**Picking a crystal by its formation energy among crystals that contain aluminium**

Out of 11 crystals that contain aluminium, we want the one with a formation energy of 0.260 eV/atom, give or take 0.060 eV/atom. Each candidate gets its own PBE run in Quantum ESPRESSO 7.5. Earlier calculations gave the mean nearest-neighbour distance for every candidate. The table lists them.

| candidate | mean nearest-neighbour distance (Å) |
|---|---|
| Al3Pb (Cu3Au type) | 3.123 |
| Al4Ga4AsP3N4 (R3m) | 2.056 |
| AlFe2BiO6 (R3) | 1.983 |
| ScAl3N4 (Cm) | 1.925 |
| AlGaPN (R3m) | 2.050 |
| Zr2Al3Sn3 (P-4m2) | 3.042 |
| NbAl2Ni (I-4m2) | 2.690 |
| AlGaB2N4 (Pm) | 1.653 |
| Al2In2Sb2AsP (Pmm2) | 2.582 |
| Sc8AlInN10 (R-3m) | 2.237 |
| AlIn4P5 (R3m) | 2.515 |

For crystals that contain aluminium, a larger mean nearest-neighbour distance mostly goes with a higher formation energy. That is what earlier results show. So it guides our choice.

The first run is Sc8AlInN10, and it gives -1.580 eV/atom. The value is too low, so we move to a larger mean nearest-neighbour distance. We take Al3Pb (3.123 Å) and get 0.287 eV/atom. Target met. Al3Pb gives 0.287 eV/atom, after two runs in total.